# Density of states near the Fermi level target across crystals that contain tungsten

Search across 14 crystals that contain tungsten. Target density of states near the Fermi level: 0.454 states/eV per atom ± 0.030 states/eV per atom. Each candidate is run with PBEsol in SIESTA. Earlier calculations supply mean nearest-neighbour distance for all candidates, listed below.

```
candidate  structure  mean nearest-neighbour distance (Å)
WMoGe            R3m                               2.6678
NbWC2           R-3m                               2.1865
TiW6            Fmmm                               2.7278
CrWB2           Amm2                               2.0280
Cu2W          P6/mmm                               2.4471
TiTaAl5W      P4/mmm                               2.7555
TaW2CN2        P-6m2                               2.1894
HfW             Cmmm                               2.8352
Ti2AlW        P4/mmm                               2.7212
VWCN            P2/m                               2.1044
TiTa3WC5        Imm2                               2.1922
Al3WN2          Imm2                               1.9944
CrWO6         P4/mmm                               1.8311
ZrV2W3          Cmmm                               2.6185
```

Earlier results on crystals that contain tungsten show a trend: where mean nearest-neighbour distance is larger, density of states near the Fermi level is mostly higher. Candidates are chosen with this in mind.

Starting with Cu2W, the density of states near the Fermi level comes out as 0.891 states/eV per atom. The result is above target, so CrWO6, with a smaller mean nearest-neighbour distance of 1.8311 Å, is next. It gives 0.408 states/eV per atom. From a linear estimate, the target lies at a mean nearest-neighbour distance of about 1.8898 Å. Al3WN2 has 1.9944 Å and yields 0.441 states/eV per atom. Match found after three runs: this is the crystal that was sought.